Which of 11 crystals of space group R3m has an effective electron mass of 0.22 mₑ, within 0.02 mₑ? The effective electron mass is calculated for one candidate at a time, with PBE in GPAW 26.7.0.

For each candidate, the band gap has already been calculated. These values are collected in the following table.

| candidate | band gap (eV) |
|---|---|
| ZnCd3TeSe3 | 0.5 |
| HfSi2GeO8 | 3.8 |
| Sn4Se3S5 | 0.7 |
| Li2Zn2AsP | 0.9 |
| ScAlSb2 | 0.9 |
| AlBN2 | 3.2 |
| K4ZnSbAs | 0.8 |
| Al2CS | 0.9 |
| MgTiO3 | 2.3 |
| ScInN2 | 1.2 |
| Al3GaSbAs3 | 0.6 |

Earlier results for crystals of space group R3m show that those with a larger band gap mostly have a larger effective electron mass. This guides the choice of the next candidate. For Li2Zn2AsP, taken first, the result is 0.09 mₑ. Since the value lies below the target, ScInN2 follows, with its larger band gap of 1.2 eV. It yields 0.20 mₑ. The result falls within the tolerance, and the search among the crystals stops here after two runs.